Which value of the pressure gives Ti2Al5Ni (P2) the wanted mean nearest-neighbour distance

The aim was a mean nearest-neighbour distance of 2.666 Å for Ti2Al5Ni (P2), within 0.004 Å, by varying the pressure. Calculations used MACE-MPA-0 in MACE. Only 0, 4, 8 and 16 GPa are available as settings for the runs.

The run at 0 GPa gives 2.689 Å. It is known that pressure usually brings the atoms closer together. The result so far was too high, so the next setting was 8 GPa. This gave 2.650 Å. A straight line through the last two runs points to about 4.7 GPa. The run at 4 GPa, the nearest setting, gives 2.668 Å. The result is close enough to 2.666 Å, so no further runs were needed.